Finding the biaxial strain in the (0001) plane that gives Ni3Pt (R-3m) the wanted mean nearest-neighbour distance

This search concerns Ni3Pt (R-3m). We want the biaxial strain in the (0001) plane at which its mean nearest-neighbour distance is 2.5074 Å, within 0.0006 Å. All runs use MACE-MPA-0 in MACE. Only the settings -2.25, -1.5, -0.75 and 0 % can be used for the runs.

At 0 %, the first run gives 2.5116 Å. So far the result is too high. We use a known fact here: stretching a crystal usually moves its atoms apart. This points to -0.75 %, which gives 2.5076 Å. The result is within the tolerance. The search is done.